**Which of the crystals of space group Immm has the wanted transverse speed of sound?**

This search goes through 11 crystals of space group Immm, calculating one transverse speed of sound at a time with SevenNet-l3i5 in SevenNet, until one comes within 0.09 km/s of 4.22 km/s. Earlier calculations give the volume per atom for every candidate, as shown in the following table.

| candidate | volume per atom (Å³) |
|---|---|
| Zr2MoN3 | 11.762 |
| Zr2HfN3 | 12.055 |
| Pb5Se4S | 29.473 |
| Ti2NbWO8 | 11.604 |
| Mg3ZnF8 | 11.540 |
| Zr2NbO6 | 11.202 |
| MoPb3O8 | 14.729 |
| Hf3CN2 | 11.969 |
| Mg5Zn2O7 | 9.811 |
| La2ScS3 | 22.737 |
| Ni2Pd | 12.534 |

In earlier results for crystals of space group Immm, the volume per atom and the transverse speed of sound mostly move in opposite directions, so a larger volume per atom points to a lower transverse speed of sound. This guides the choice.

First, we calculate Ti2NbWO8. The result is 3.46 km/s. The value falls short of the target, so we go to a smaller volume per atom. For Zr2NbO6 (volume per atom 11.202 Å³), the result is 3.58 km/s. Too low. The next choice is Mg5Zn2O7, with a smaller volume per atom of 9.811 Å³, and it yields 4.44 km/s. The search ends without finding the crystal. As the rule guiding the search and the results so far suggest, its volume per atom should be between 9.811 Å³ and 11.202 Å³. No candidate that has not yet been tried lies in this interval. Of the crystals computed, Mg5Zn2O7 gave the closest value, 4.44 km/s.